Which of the mercury-doped crystals reaches the wanted substitution energy

The aim is to find, among 13 mercury-doped crystals, one with a substitution energy of 4.6 eV, within 0.2 eV. Candidates are calculated one after another with PET-OMat-S in UPET.

The table below gives the change in volume per atom of every candidate, taken from earlier calculations.

```
candidate  crystal structure                      defect  change in volume (%)
MgAl2O4                  R3m  Hg-doped, cell of 28 atoms                 5.823
CdSe                wurtzite  Hg-doped, cell of 36 atoms                 0.182
TiZnO3                   R-3  Hg-doped, cell of 40 atoms                 2.422
Al2GaInN4              P-42m  Hg-doped, cell of 32 atoms                 3.309
Al5SbAs4                 R3m  Hg-doped, cell of 40 atoms                 0.942
AlAgTe2                I-42d  Hg-doped, cell of 32 atoms                 1.121
AlGa2N3               P6_3mc  Hg-doped, cell of 36 atoms                 2.552
Nb3In                  Pm-3n  Hg-doped, cell of 32 atoms                −0.068
In4Sb3As               P-43m  Hg-doped, cell of 32 atoms                −0.281
Ga4FeCo3              P4/mmm  Hg-doped, cell of 32 atoms                 3.902
AuPt                 WC type  Hg-doped, cell of 36 atoms                 0.409
NbAl3                 I4/mmm  Hg-doped, cell of 36 atoms                 1.026
ZnCd2S3                 P3m1  Hg-doped, cell of 24 atoms                 0.234
```

Earlier results for mercury-doped crystals show that those with a larger change in volume per atom mostly have a higher substitution energy. This guides the choice of the next candidate.

1. For a start, Hg-doped MgAl2O4 is taken. Its substitution energy is 7.6 eV.
2. That is too high, so the next candidate has a smaller change in volume per atom: Hg-doped Al2GaInN4, with 3.309 %. It gives 5.8 eV.
3. The last two results, on a straight line, point to a change in volume per atom of about 1.633 %. Among those left, Hg-doped AlAgTe2 is closest with 1.121 %. Its result is 1.1 eV.
4. A straight line through the last two results puts the target at a change in volume per atom of about 2.750 %. Of the remaining candidates, Hg-doped AlGa2N3 comes nearest, with 2.552 %, and gives 4.7 eV.

The result meets the target value 4.6 eV. This crystal is the one sought, found after four runs.